The question is which of 9 crystals that contain bismuth has a band gap of 0.28 eV, within 0.02 eV. To answer it, the band gap is calculated with vdW-DF-cx in SIESTA, one candidate after the other. The structures used here come from an earlier relaxation with rVV10.

Already available for all candidates is the mean atomic mass, shown in the table.

<table>
<tr><th>candidate</th><th>structure</th><th>mean atomic mass (u)</th></tr>
<tr><td>Au2Bi2PNCl2</td><td>R3m</td><td>115.97</td></tr>
<tr><td>AuBiNCl</td><td>R3m</td><td>113.85</td></tr>
<tr><td>GeBi2Sb2Se7</td><td>P3m1</td><td>107.24</td></tr>
<tr><td>NbPb2BiO6</td><td>Pmm2</td><td>81.23</td></tr>
<tr><td>GeBi2Sb2Te7</td><td>P3m1</td><td>135.61</td></tr>
<tr><td>GeBi3SbS7</td><td>P3m1</td><td>87.15</td></tr>
<tr><td>GeBi2Te2S2</td><td>R3m</td><td>115.70</td></tr>
<tr><td>AuBiPCl</td><td>R3m</td><td>118.09</td></tr>
<tr><td>GeBi2Sb2S7</td><td>P3m1</td><td>79.88</td></tr>
</table>

The choice here is guided by earlier results for crystals that contain bismuth: a higher mean atomic mass mostly comes with a smaller band gap.

First in line is NbPb2BiO6, with a calculated value of 1.32 eV. This is too high, so a crystal with a higher mean atomic mass is tried next: GeBi2Sb2Te7, whose mean atomic mass is 135.61 u. It gives 0.29 eV. With this result, the search has found its crystal after two runs.